Finding the strain along [100] under uniaxial stress that gives In2AsP (Pmn2_1) its target volume per atom

At which strain along [100] under uniaxial stress does the volume per atom of In2AsP (Pmn2_1) come to 27.93 Å³, within 0.01 Å³? We answer this with PBE runs in GPAW. The setup allows runs at -1, -0.5, 0, +0.5 and +1 % and at no other settings.

First run at 0 %: 27.82 Å³.

The value so far is too low. Since stretching a crystal usually gives it more volume, the next run moves to +1 %, which gives 27.93 Å³. The result falls within the tolerance, and the search ends.